### Searching among crystals of three elements for a chosen mean nearest-neighbour distance

Which of 14 crystals of three elements has a mean nearest-neighbour distance of 2.412 Å, to within 0.050 Å? To find out, the mean nearest-neighbour distance is calculated for one candidate at a time with r2SCAN+D3(BJ) in the unnamed code. What we do know beforehand is the mean atomic mass of every candidate, as follows.

| candidate | structure | mean atomic mass (u) |
|---|---|---|
| BaClF | P4/nmm | 63.93 |
| InSbSe3 | R3m | 94.70 |
| Sc2CN | P4/mmm | 28.98 |
| YIn4N5 | C2/m | 61.82 |
| MgZnO2 | Pmc2_1 | 30.42 |
| WMoS4 | P-6m2 | 68.01 |
| AlIn3N4 | Pm | 53.43 |
| AlGa2P3 | Imm2 | 43.23 |
| CuRuMo2 | P4mm | 89.13 |
| LiC2N3 | Cmcm | 12.16 |
| AlGa3Te10 | P1 | 108.01 |
| Hf2Te3Se | Cm | 136.46 |
| AlB3N4 | Imm2 | 14.43 |
| VMoO5 | P4/n | 32.41 |

Previous results for crystals of three elements suggest a useful rule: where the mean atomic mass is higher, the mean nearest-neighbour distance is mostly larger too. The search makes use of this.

The first candidate is AlGa2P3, with a mean nearest-neighbour distance of 2.353 Å. The result falls short, pointing to a crystal with a higher mean atomic mass. We take AlIn3N4, at 53.43 u, and obtain 2.015 Å. Here the rule of thumb fails: the value for AlIn3N4 moves away from the target, so the mean atomic mass cannot be all that matters. The search carries on. Since the value is below the target, a crystal with a higher mean atomic mass comes next. CuRuMo2, whose mean atomic mass is 89.13 u, yields 2.614 Å. Joining the last two results with a straight line gives a mean atomic mass of about 77.09 u for the target, and among the remaining crystals WMoS4 (68.01 u) lies nearest. Its result is 2.402 Å. This crystal is the one the search set out to find.